One of 10 crystals that contain selenium is to be found whose mean nearest-neighbour distance is 3.03 Å, to within 0.01 Å. LDA calculations in the unnamed code treat one candidate at a time. The table lists the known mean atomic mass of each candidate.

```
candidate    structure  mean atomic mass (u)
SiSe2            I-42d                    62
Sc2Te2Se         I-4m2                    85
GaInTeSe2          R3m                    94
PtSe2        CdI2 type                   118
Ti2Se3S           P3m1                    61
MgZn3Hg2Se6       P31m                    91
NbMo3Se2S6        P3m1                    61
Cd2HgSeS2           Cm                    95
SnSe2            Fd-3m                    92
Bi2Te2Se          R-3m                   150
```

For crystals that contain selenium, a higher mean atomic mass has mostly gone with a larger mean nearest-neighbour distance in earlier results, and the choice follows this.

First candidate: NbMo3Se2S6, with 2.42 Å. Too low, so next a crystal with a higher mean atomic mass: Bi2Te2Se, at 150 u. It gives 3.03 Å. This matches the target of 3.03 Å, so this crystal is the one sought. The search ends after two runs.